We searched among 11 crystals that contain zinc for one with a band gap of 1.32 eV, within 0.09 eV, calculating the band gap of one candidate at a time with AM05 in Quantum ESPRESSO 7.5. The calculations started from structures that had been relaxed with PBEsol. Before any runs were made, the mean atomic mass of every candidate was available, and the table listed it.

```
candidate   structure  mean atomic mass (u)
MgZn2S3         I-4m2                    42
Zn11Co2         I-43m                    64
Zn3HgTe2S2         Cm                    90
MgZnO2           P3m1                    30
Zn2SiSnO6          R3                    37
ZnBeCdSe3        P3m1                    71
MgZnSeS          P3m1                    50
CdZnS2           P3m1                    60
Zn5Te4Se          R3m                    92
Zn6TeSe4S        P3m1                    72
MgZn2Te3        I-4m2                    90
```

The choice was guided by earlier results for crystals that contain zinc: among them, a higher mean atomic mass mostly came with a smaller band gap.

1. For the first candidate, ZnBeCdSe3, the calculation gave 1.11 eV.
2. The last value fell short of the target, so Zn11Co2, with its lower mean atomic mass of 64 u, was calculated next, giving 0.00 eV.
3. For Zn11Co2, the result went the wrong way despite the rule of thumb. Clearly mean atomic mass was not all that mattered, and the search continued. Since the value was below the target, the search moved to a lower mean atomic mass with MgZnO2, at 30 u, which gave 1.76 eV.
4. Drawing a straight line through the last two results, we estimated that the target lay at a mean atomic mass of about 38 u. The closest remaining candidate was Zn2SiSnO6 (37 u), which gave 2.31 eV.
5. The calculation for Zn2SiSnO6 moved the result away from the target. The rule of thumb had not held here, so mean atomic mass could not be the whole story, and we went on. Being too high, the result led to the choice of CdZnS2, a crystal with a higher mean atomic mass of 60 u, which yielded 1.33 eV.

The value was close enough to 1.32 eV, and the search stopped with this crystal.